## The longitudinal speed of sound of Mo (bcc) as a function of pressure

At which pressure does Mo (bcc) reach a longitudinal speed of sound of 6.614 km/s, within 0.020 km/s? We answer this with PBEsol calculations in Quantum ESPRESSO 7.5. Any run has to use one of 0, 2.5, 5 and 7.5 GPa.

Starting at 2.5 GPa, the calculation yields 6.641 km/s. The value is above the target. With only one point, the direction is unclear, so we try 5 GPa and get 6.713 km/s.

Wrong direction. We switch to 0 GPa on the other side and get 6.566 km/s. Closest to 6.614 km/s is 2.5 GPa, with 6.641 km/s, but it still lies outside the tolerance, as does its neighbour in the pair 0 GPa and 2.5 GPa. The target lies between their results. Drawing a straight line between them, it would be met at about 1.6 GPa.